Searching over the share of P replaced by As to reach a target lattice parameter a for SnP (rock salt)

In this example we wanted to know at which share of P replaced by As the lattice parameter a of SnP (rock salt) reached 5.687 Å, within 0.009 Å. We answered this with PBEsol calculations in VASP 6.6.1. We restricted ourselves to 0, 25, 50, 75 and 100 %, because no calculations could be carried out at any other setting.

Our first run was at 75 %. It gave 5.667 Å. We were below the target and did not yet know the direction, so we tested 25 %. The result was 5.567 Å. We had stepped the wrong way. A run on the other side, at 100 %, gave 5.714 Å. We had run out of settings to try. The two neighbouring settings 75 % and 100 % bracketed the target of 5.687 Å, yet both missed the tolerance. Of the two, 75 % came closer, giving 5.667 Å. A linear estimate between them put the target at roughly 86 %.